The strain along [0001] under uniaxial stress that brings RbLuSe2 (R-3m) to a chosen band gap

The band gap of RbLuSe2 (R-3m) should come to 1.699 eV, within 0.005 eV. The question is which strain along [0001] under uniaxial stress achieves this, and PBEsol calculations in CP2K settle it. The calculations could be run only at -3, -1.5, 0, +1.5 and +3 %.

We start at 0 %. The result is 1.724 eV.

That is too high. A single run does not show which way to go, so a second run follows at +1.5 %. It gives 1.697 eV. This result is close enough to the target of 1.699 eV. The search is over after two runs.